Tuning the minimum direct gap of HfTi3O8 (Pm) by biaxial strain in the (001) plane

For HfTi3O8 (Pm), the biaxial strain in the (001) plane is sought at which the minimum direct gap comes to 4.86 eV, with a tolerance of 0.02 eV. Each run uses HSEsol as implemented in VASP 6.6.1. The crystal structures had been relaxed beforehand with PBEsol. The available runs are restricted to the settings -2, -1, 0, +1 and +2 %.

The search starts at 0 %, where the result is 4.77 eV. As the value is too low and its dependence on the setting is not yet known, the next run is placed at +1 %. It gives 4.65 eV. From the last two runs, a linear estimate puts the target at approximately -0.8 %. The next run is therefore at -1 %, the nearest setting available, and gives 4.85 eV. This lies within the tolerance, and the search is complete after three runs.